Among 14 point defects in crystals that contain molybdenum, a crystal with a defect formation energy of 2.91 eV, within 0.20 eV, is sought. Candidates are calculated one after the other with r2SCAN in VASP. Values of maximum shift of a host atom from earlier calculations are given below for each candidate.

```
candidate    crystal structure                                                           defect  max. shift of a host atom (Å)
AlMoB                     Cmcm                                     Mo vacancy, cell of 29 atoms                          0.185
TaWMoSi6                  Fmm2  Si vacancy (next to 1 Mo, 5 Si, 3 Ta and 1 W), cell of 26 atoms                          0.073
TiMoN2                    Pmm2              N vacancy (next to 4 Mo and 2 Ti), cell of 31 atoms                          0.041
Ba2ZnMoO6                Fm-3m                              Zn-on-Mo antisite, cell of 40 atoms                          0.140
WMoPb2O8                   I-4                       Pb vacancy (site 2 of 2), cell of 23 atoms                          0.823
MoSi3C4                   P3m1                                     Mo vacancy, cell of 31 atoms                          0.167
W3MoSi8                   P2/m                 W-on-Si antisite (site 3 of 4), cell of 24 atoms                          0.087
Nb2W2Mo                 I4/mmm                               W-on-Mo antisite, cell of 25 atoms                          0.006
Al5Mo                   P6_322                       Al vacancy (site 3 of 3), cell of 35 atoms                          0.127
Zr3MoC4                   R-3m                Mo-on-Zr antisite (site 1 of 2), cell of 32 atoms                          0.247
Cd2WMoO8                    P2                        O vacancy (site 1 of 4), cell of 23 atoms                          0.759
W4MoSi10                  Immm                 Mo-on-W antisite (site 1 of 2), cell of 30 atoms                          0.003
WMo3N4                   P-3m1                       N vacancy (next to 6 Mo), cell of 31 atoms                          0.073
TaNb2Al12Mo               Pmmm                       Al vacancy (site 6 of 6), cell of 31 atoms                          0.133
```

Among point defects in crystals that contain molybdenum, a larger maximum shift of a host atom has mostly been found together with a higher defect formation energy in earlier results. The choice of the next candidate is guided by this.

A first calculation was made for the O vacancy in Cd2WMoO8, giving 4.28 eV. The last result lies above the target, which points to a crystal with a smaller maximum shift of a host atom. The Mo vacancy in AlMoB, at 0.185 Å, produces 2.84 eV. With this result, the crystal sought is identified, and the search is stopped.